**Target band gap for NaSrIn3P4 (P-43m): search over biaxial strain in the (001) plane**

Calculations with HSE06 in the unnamed code are used to determine the biaxial strain in the (001) plane at which the band gap of NaSrIn3P4 (P-43m) equals 0.76 eV, within 0.02 eV. The calculations used structures previously relaxed with r2SCAN. Runs can be performed at 0, +1, +2 and +3 %, and at no other setting.

The search starts at 0 %, with a result of 0.97 eV. The first run used the extreme setting at one end of the available range, and its value was already too high. Only settings on one side of it could therefore bring the value down, and the next run used +2 %, which gave 0.80 eV. The direction was correct but the step too small. Continuing to +3 % gives 0.71 eV. The target of 0.76 eV falls between the results for +2 % and +3 %, which are neighbouring settings. Both results miss it by more than the tolerance. The nearest is +2 %, which gives 0.80 eV. On a straight line between the two, the target corresponds to roughly +2.4 %.